We look for a band gap of 3.2 eV, within 0.1 eV, among 9 crystals of space group Cc. Each candidate is calculated in turn with PBE in Quantum ESPRESSO 7.5.

The mean atomic mass of each candidate is already known and is listed below.

```
candidate    mean atomic mass (u)
GaIn2N3                      56.9
Al2GaP3                      36.1
Sr2Hf2Pb2Bi                 165.1
GaIn2As3                     87.4
GaIn2Sb3                    110.8
GaCuSeS                      61.1
InAuSn3                     133.6
Si2GeN4                      26.4
GaIn2P3                      65.4
```

Earlier results for crystals of space group Cc show that those with a higher mean atomic mass mostly have a smaller band gap. This guides the choice of the next candidate.

For Sr2Hf2Pb2Bi, the first candidate, the result is 0.0 eV.

The value falls short, so the next choice is Si2GeN4, with a lower mean atomic mass of 26.4 u. It comes out at 3.2 eV.

Since this lies within the tolerance, the search ends with this crystal.